## Strain along [11-20] under uniaxial stress at which MgTe (P6_3mc) attains the wanted band gap

At which strain along [11-20] under uniaxial stress does the band gap of MgTe (P6_3mc) come to 2.35 eV, within 0.01 eV? This is answered by PBEsol calculations carried out in SIESTA. Calculations can be carried out only at 0, +1, +2 and +3 %.

The calculation at 0 % yields 2.42 eV.

With the end of the range already tried and found too high, the remaining settings all lay on one side. Of these, +1 % was chosen next. It gave 2.38 eV.

A straight line through the last two runs reaches the target at about +1.7 %. The nearest available setting is +2 %, which gives 2.35 eV.

Since the target is reached within the tolerance, the search is complete.